For SrSnO3 (Imma), the question is which biaxial strain in the (100) plane brings the minimum direct gap to 3.893 eV, within 0.040 eV. This is answered by calculations with LMBJ in VASP. The geometries were taken from a preceding relaxation with HSE06. Runs are limited to -2, -1, 0, +1 and +2 %, and no intermediate settings are available.

A first calculation is made at 0 % and gives 3.673 eV. As the result is too low and the direction of change is not yet known, a second calculation follows at -2 %. It yields 4.080 eV. Drawing a straight line through the two most recent points gives about -1.1 % for the target. The closest setting we can use is -1 %, and it yields 3.884 eV. This lies within the tolerance, and the search is complete after three runs in total.